The task is to find the pressure at which ZrO (P-62m) has a density of 7.42 g/cm³, within 0.03 g/cm³, using mBEEF calculations in VASP. Here the choice is restricted: a run can be set up at 0, 5, 10, 15 and 20 GPa, but nowhere else.

At 10 GPa, the starting point, the result is 7.26 g/cm³. The result so far is too low, and physics points the way: pressure raises the density. Moving accordingly to 15 GPa gives 7.40 g/cm³. With that, the target of 7.42 g/cm³ is met within the tolerance after two runs.